# Finding the biaxial strain in the (001) plane at which Na2AlInSi4O12 (C2) reaches a target volume per atom

To find the biaxial strain in the (001) plane that brings the volume per atom of Na2AlInSi4O12 (C2) to 11.207 Å³ (tolerance 0.030 Å³), we ran a series of PET-MAD-S 1.6 calculations in UPET 0.3.1. Only the settings -1.2, 0, +1.2 and +2.4 % are accessible in the present set of runs.

We started at -1.2 %, which gives 10.618 Å³. At this stage the result was too low. It is known that stretching a crystal usually gives it more volume, so +1.2 % was chosen next, giving 11.017 Å³. Linear estimation from the last two results places the target near +2.3 %, so we ran +2.4 %, which yields 11.217 Å³. The target is thus reached at +2.4 %, with 11.217 Å³, after three runs.

In the following table, the runs are collected in the order in which they were carried out.

| strain (%) | volume per atom (Å³) |
|---|---|
| -1.2 | 10.618 |
| 1.2 | 11.017 |
| 2.4 | 11.217 |